The question is this. At which biaxial strain in the (110) plane does the density of AuIrMo6 (Pm-3) reach 12.32 g/cm³, within 0.02 g/cm³? Calculations with PBE in the unnamed code will answer it. Only the settings 0, +1, +2 and +3 % can be computed. Values between them are not available.

A first calculation at 0 % yields 12.65 g/cm³. So far the result is too high. It is known that stretching a crystal usually lowers its density. The search therefore moves to +2 %. The value there is 12.43 g/cm³.

The last two runs define a straight line. It meets the target at roughly +3.0 %. The closest setting available is +3 %, with a result of 12.32 g/cm³. That value falls within the tolerance, and the search stops here.